At what strain along [1-100] under uniaxial stress does MoP (P6_3/mmc) reach a density of 7.364 g/cm³, to within 0.010 g/cm³? Calculations with PBEsol in VASP 6.6.1 can settle this. The settings available are -3, -1.5, 0, +1.5 and +3 %. No other values can be run.

I started at 0 %, which gives 7.447 g/cm³.

The value so far is too high. Since stretching a crystal usually lowers its density, the next setting to try is +3 %, and that gives 7.335 g/cm³.

With the target bracketed by 0 % and +3 %, the next step is +1.5 %, which gives 7.391 g/cm³.

Neither +1.5 % nor +3 % is within the tolerance, although the target of 7.364 g/cm³ sits between their results and no setting lies between them. The closest result belongs to +1.5 %: 7.391 g/cm³. A linear estimate places the target at about +2.2 %.